# Matching a target minimum optical phonon frequency in FeNi (P4/mmm) through the biaxial strain in the (001) plane

To find the biaxial strain in the (001) plane at which the minimum optical phonon frequency of FeNi (P4/mmm) comes to 375.76 cm⁻¹ (within 2.00 cm⁻¹), I ran EAM calculations in LAMMPS 22 Jul 2025. As for the grid, it covers -4.5, -3, -1.5 and 0 % and nothing in between, since no other settings could be run.

The first run, at −4.5 %, gives 335.88 cm⁻¹. With the first run at the end of the range already too low, the search could only move one way. Running −3 % gave 347.38 cm⁻¹. Based on a straight line through the previous two runs, about +0.7 % should do it. Running at 0 %, the nearest option, gives 376.76 cm⁻¹. Close enough: the result is within tolerance, and three runs were needed in total.